The question is at what thickness of a film with (001) faces the band gap of ZrO2 (I4_1/amd) equals 3.16 eV, give or take 0.01 eV. Each run is a PBE calculation in GPAW. The available settings are 8.1, 10.8, 13.5 and 16.2 Å, and no others.

The search begins at 13.5 Å, with a result of 3.11 eV. That is too low. One run alone does not tell which way to go, so the next is at 10.8 Å. It gives 3.16 eV. This meets the target, and we stop.